We want the lattice parameter c of AlAgSiTe4 (I-4) to come to 10.3037 Å, within 0.0600 Å, and ask which share of Te replaced by Se achieves this. The answer comes from PBEsol calculations in the unnamed code. Only the settings 0, 25, 50, 75 and 100 % are open to calculation, and no values in between can be tried.

We begin at 75 % and obtain 10.5919 Å. This is too high, and a single run does not tell us which way to go. A second run at 100 % gives 10.3047 Å. This meets the tolerance, and no further runs are needed.